# On the strain along [010] under uniaxial stress at which HfTiNb2N4 (P2/m) attains a set uniaxial stress

For HfTiNb2N4 (P2/m), the strain along [010] under uniaxial stress is varied until the uniaxial stress equals 5.504 GPa within 0.700 GPa. All runs use PBEsol in VASP. Runs are restricted to the settings -2, -1, +1 and +2 %.

First, +1 % is tried, giving 3.742 GPa. So far the result is too low. It is known that more stretching needs more tensile stress. The next setting was therefore +2 %, which gave 7.392 GPa. The search ends without a match. Between +1 % and +2 %, which are adjacent settings, the target of 5.504 GPa is crossed, but neither result is within the tolerance. Closest: +1 %, giving 3.742 GPa. By linear interpolation, the target would be reached at about +1.5 %.